## Matching a required estimated Vickers hardness within a set of crystals that contain gallium

The task is to pick out, from 12 crystals that contain gallium, a crystal whose estimated Vickers hardness is 7.64 GPa within 0.30 GPa. Candidates are run one after another with PET-OMat-S in UPET. Previously calculated bulk modulus per candidate:

\begin{tabular}{lrr}
\hline
candidate & structure & bulk modulus (GPa) \\
\hline
AlGa2In2P5 & Imm2 & 69.7 \\
GaP & zinc blende & 75.0 \\
Ga3As2P & I-4m2 & 63.9 \\
Ga7InSb8 & F-43m & 39.8 \\
Al2Ga3InP6 & P-4m2 & 74.5 \\
GaAs & Pa-3 & 56.1 \\
Al2Ga2SbAs3 & R3m & 56.6 \\
Ga2SbP & P-4m2 & 55.8 \\
Ga3SbAsP & Imm2 & 57.0 \\
Ga3InP4 & P-43m & 68.9 \\
Ga5In3N8 & P3m1 & 142.3 \\
GaBP2 & I2\_12\_12\_1 & 107.9 \\
\hline
\end{tabular}

In earlier results for crystals that contain gallium, a higher estimated Vickers hardness was mostly found together with a higher bulk modulus. This steers the choice. The first crystal calculated is Al2Ga2SbAs3, giving 5.30 GPa. The value is too low, so the next pick has a higher bulk modulus. GaP, with 75.0 GPa, gives 7.54 GPa. This is the crystal sought (target 7.64 GPa). Search stopped after two runs.